### Locating a desired effective electron mass among crystals of three elements

Among 14 crystals of three elements, we searched for one with an effective electron mass of 1.00 mₑ, within 0.06 mₑ, calculating the effective electron mass with PBE in VASP 6.6.1 for one candidate at a time. The following table lists the candidates together with their band gap, taken from earlier calculations.

```
candidate,structure,band gap (eV)
NbAu3Se4,P-43m,0.4
ZnSiAs2,I-42d,0.9
Zr3Si3N8,P-6,2.1
Ba3Zr2S7,I4/mmm,0.5
MgZn5O6,P-3m1,1.1
Li8SeS3,Pm-3m,3.1
Al3SbAs2,Cm,0.6
CaSnSe2,R-3m,1.0
CaSeO3,Pnma,4.2
SrPb2Cl6,I4/mmm,2.0
Zn5Te3Se2,R3m,0.5
ZrSiO4,F-43m,4.9
Lu3GaO6,Cm,3.0
Na3PSe3,P2_13,2.1
```

Previous results on crystals of three elements showed the band gap and the effective electron mass mostly rising together, those with a larger band gap having a larger effective electron mass. This guided the search. We began with NbAu3Se4, which gave 0.20 mₑ. The result fell short of the target, so a candidate with a larger band gap was calculated next. For CaSnSe2, with 1.0 eV, the result was 0.20 mₑ. Since the value fell short of the target, the next candidate was chosen with a larger band gap. The calculation for SrPb2Cl6 (2.0 eV) yielded 1.02 mₑ. The calculation for SrPb2Cl6 gave 1.02 mₑ, which met the target of 1.00 mₑ. In total, three runs were needed.